The band gap of B4SbP3 (P-43m) is to be brought to 0.804 eV, within 0.010 eV, by adjusting the biaxial strain in the (110) plane. Each run is a PBE+D3(BJ) calculation in CP2K 2026.2. The calculations start from structures relaxed beforehand with PBE. Runs can be performed only at 0, +1, +2 and +3 %.

The search begins at +1 %, which gives 0.880 eV. The result lies above the target. To learn which way to go, a second calculation is made at 0 %, giving 0.953 eV. A straight line through the last two runs reaches the target at about +2.0 %. The nearest available setting, +2 %, gives 0.797 eV. That result lies within the tolerance, and the search is complete.